Searching among crystals that contain tin for a chosen effective electron mass

The search covers 10 crystals that contain tin, with the goal of an effective electron mass of 0.257 mₑ within 0.040 mₑ. One candidate at a time is calculated with AM05, run in SIESTA.

The band gap of each candidate is already known from earlier calculations and is listed in the table below.

```
candidate      structure  band gap (eV)
Ba2Hf4SnPbO12       Pmm2            3.2
TiSnPb2O6          Fm-3m            2.5
HfSnO4              Cmmm            1.9
MgSnBi2O6             R3            2.9
Mg2ZrSnO6         P4/mmm            0.9
Cs2GeSnCl6            Pm            3.2
SiGeSn2O8           Pmmm            0.5
CsSnI2Cl            Pmmm            1.7
Li2MoSnO6             R3            2.1
Cd2GeSnO6             R3            0.6
```

In earlier results for crystals that contain tin, candidates with a larger band gap have mostly had a larger effective electron mass. This is used here to narrow the choice.

The search starts with Ba2Hf4SnPbO12. Its calculated effective electron mass is 1.091 mₑ. Since the last result is too high, Li2MoSnO6 is chosen next for its smaller band gap of 2.1 eV. The calculation gives 0.874 mₑ. The value is above the target. The next candidate therefore has a smaller band gap: CsSnI2Cl, at 1.7 eV, gives 0.798 mₑ. As the result exceeds the target, we turn to a crystal with a smaller band gap, namely Mg2ZrSnO6 (0.9 eV), which yields 0.258 mₑ. The result falls within the tolerance, so this crystal is the one sought, found after four runs.